## A target change in volume per atom among point defects in crystals that contain oxygen

Which of 14 point defects in crystals that contain oxygen has a change in volume per atom of 4.2 %, within 0.2 %? We calculate the change in volume per atom for one candidate at a time with PBEsol in the unnamed plane-wave code.

The following table summarises what earlier calculations tell us about the distance to the site's neighbours of each candidate.

| candidate | crystal structure | defect | mean distance to neighbours (Å) |
|---|---|---|---|
| Ga4SiSnO10 | Amm2 | 10% N | 1.9402 |
| AlBiO3 | R3c | In-doped, cell of 40 atoms | 2.1110 |
| Li2FeCoO4 | R-3m | Cd-doped, cell of 32 atoms | 2.2104 |
| MgO2 | Pa-3 | Li-doped, cell of 48 atoms | 2.1083 |
| Y2Si2O7 | P2_1/m | Ga-doped, cell of 44 atoms | 1.8303 |
| Mg4NiO5 | C2/m | Ga-doped, cell of 50 atoms | 2.0300 |
| TiZnO3 | R3c | P-doped, cell of 40 atoms | 2.3380 |
| KLaHf2O6 | I-42m | Sc-doped, cell of 40 atoms | 2.0564 |
| ZrSiO4 | I4_1/amd | B-doped, cell of 48 atoms | 1.4839 |
| SiSn6O8 | F-43m | 16.7% Ge | 1.8845 |
| TaNbO5 | P2/m | N-doped, cell of 28 atoms | 1.9838 |
| NaAlO2 | R-3m | Ge-doped, cell of 64 atoms | 2.0585 |
| Si2N2O | Cmc2_1 | Mn-doped, cell of 40 atoms | 1.8164 |
| ZnAl2O4 | spinel | Ni-doped, cell of 56 atoms | 1.9588 |

Among point defects in crystals that contain oxygen, a larger distance to the site's neighbours has mostly gone together with a larger change in volume per atom in earlier results. This helps us decide which candidate to try.

B-doped ZrSiO4 goes first, with a change in volume per atom of -1.3 %. The value is too low. N-doped TaNbO5 has a larger distance to the site's neighbours, namely 1.9838 Å, so it comes next, giving 0.7 %. That is too low, so next comes a crystal with a larger distance to the site's neighbours: P-doped TiZnO3, whose distance to the site's neighbours is 2.3380 Å. It gives 4.1 %. This is the crystal we were looking for, and the search ends here.